This search goes through 8 crystals that contain chlorine to find one whose band gap is 7.33 eV, within 0.20 eV. Candidates are run one at a time with HSE06@PBE in GPAW. The crystal structures were relaxed beforehand with r2SCAN, a different method from the one used for these values.

For every candidate, the mean atomic mass is known beforehand and given below.

| candidate | structure | mean atomic mass (u) |
|---|---|---|
| LiCl | wurtzite | 21.2 |
| MgZn3Cl8 | Immm | 42.0 |
| NaLiSn4Cl10 | I422 | 53.7 |
| Ca2Br3Cl | Pm | 59.2 |
| CsPbICl2 | P4/mmm | 107.6 |
| Cs2Pb2Br3Cl3 | Fmmm | 102.6 |
| Ba2PCl | R-3m | 85.3 |
| Cs6S2ICl | P-6m2 | 102.4 |

To choose the next candidate, the workflow relies on earlier results for crystals that contain chlorine: in these, a higher mean atomic mass mostly comes with a smaller band gap.

First up is Cs2Pb2Br3Cl3, with a result of 2.26 eV. That is too low, so the next candidate has a lower mean atomic mass: LiCl, with 21.2 u. It gives 7.28 eV. Its result is within the tolerance, so the search stops here with this crystal as the answer.